### Thickness of a film with (110) faces as a control on the density of states near the Fermi level of Rh (fcc)

To determine the thickness of a film with (110) faces that gives Rh (fcc) a density of states near the Fermi level of 1.594 states/eV per atom (within 0.010 states/eV per atom), I performed calculations with PBE in SIESTA. I did not relax the structures with the method used for the properties but beforehand, with PBEsol. The available data are limited to the settings 5.3, 8, 10.7 and 13.4 Å.

The first run, at 8 Å, gives 1.626 states/eV per atom. The result exceeds the target. To learn which way to proceed, I ran a second calculation at 13.4 Å, with the result 1.525 states/eV per atom. The results at 8 Å and 13.4 Å fall on either side of the target. A run at 10.7 Å, between them, gives 1.589 states/eV per atom. At 10.7 Å the result, 1.589 states/eV per atom, meets the target. The search is therefore complete after three runs.